**A survey of crystals with the cubic Laves structure in search of a wanted density of states near the Fermi level**

We want to find, among 12 crystals with the cubic Laves structure, one whose density of states near the Fermi level is 0.587 states/eV per atom to within 0.040 states/eV per atom. Each candidate is calculated in turn with PBE in VASP 6.6.1. The table below lists the volume per atom of each candidate, taken from earlier calculations.

| candidate | volume per atom (Å³) |
|---|---|
| TaCr2 | 13.86 |
| Li2Pb | 21.23 |
| LuNi2 | 14.86 |
| LaNi2 | 16.71 |
| ScFe2 | 14.01 |
| Cr2Mo | 13.12 |
| NbCo2 | 12.63 |
| Zn2Pb | 21.07 |
| TaCo2 | 12.64 |
| ZrMn2 | 14.40 |
| ZrNi2 | 14.11 |
| V2W | 14.21 |

Earlier results for crystals with the cubic Laves structure show that those with a larger volume per atom mostly have a lower density of states near the Fermi level. This guides the choice of the next candidate.

For ScFe2, the first candidate, the result is 0.759 states/eV per atom. Since the result is too high, we move to LuNi2, whose volume per atom of 14.86 Å³ is larger. Its result is 0.660 states/eV per atom. The result is too high. Following the rule of thumb, we pick LaNi2, which has a larger volume per atom of 16.71 Å³, and obtain 0.601 states/eV per atom. That settles the search: this crystal is the one that was looked for.